Tuning the volume per atom of ZnCdHg3Te4Se (Cm) by biaxial strain in the (010) plane

We ask at which biaxial strain in the (010) plane the volume per atom of ZnCdHg3Te4Se (Cm) reaches 33.60 Å³, within 0.05 Å³, and answer with PET-MAD-S 1.6 calculations in UPET 0.3.1. Runs are available at 0, +0.8, +1.6 and +2.4 % and at no other setting.

The search begins at 0 %, which gives 32.70 Å³.
The value so far is too low. Since stretching a crystal usually gives it more volume, the search moves to +1.6 %, which gives 33.30 Å³.
From the last two runs, a linear estimate puts the target at about +2.40 %. The run at +2.4 %, the nearest available setting, returns 33.61 Å³.
The result lies within the tolerance, which ends the search after three runs.

The table below lists every run described above, in the order we carry them out.

| strain (%) | volume per atom (Å³) |
|---|---|
| 0 | 32.70 |
| 1.6 | 33.30 |
| 2.4 | 33.61 |